## Looking for the right maximum zone-centre phonon frequency without LO shift among crystals of two elements

The search here runs through 15 crystals of two elements, looking for a maximum zone-centre phonon frequency without LO shift of 123 cm⁻¹ within 10 cm⁻¹. Each candidate is calculated in turn with PBEsol, using VASP.

For every candidate, the volume per atom is known from previous calculations:

```
candidate,volume per atom (Å³)
AgS (zinc blende),21.7
Ta3Si (Pm-3n),16.3
MnGa (P4/mmm),12.8
ZrFe2 (cubic Laves),13.8
RuSi (P2_13),12.9
CaNi2 (cubic Laves),14.7
CaH2 (Pnma),11.4
NiSe2 (Pa-3),16.5
LiZn (Fd-3m),13.9
CuW (P4/mmm),13.6
Al5Co3 (Im-3m),12.2
ZnSe (NiAs type),18.5
SbTe (rock salt),30.3
Mo3P2 (P4/mbm),13.8
Al7Co (C2/m),14.8
```

Previous results offer a hint for crystals of two elements: where the volume per atom is larger, the maximum zone-centre phonon frequency without LO shift is mostly lower. Starting with ZnSe, the calculation gives 192 cm⁻¹. Since the value is above the target, AgS follows, its volume per atom of 21.7 Å³ being larger. It returns 216 cm⁻¹. The result for AgS moved away from the target, against the rule of thumb, so volume per atom is not all that counts. The search goes on. Since the value is above the target, SbTe follows, its volume per atom of 30.3 Å³ being larger. It returns 125 cm⁻¹. This crystal fits, and the search ends here.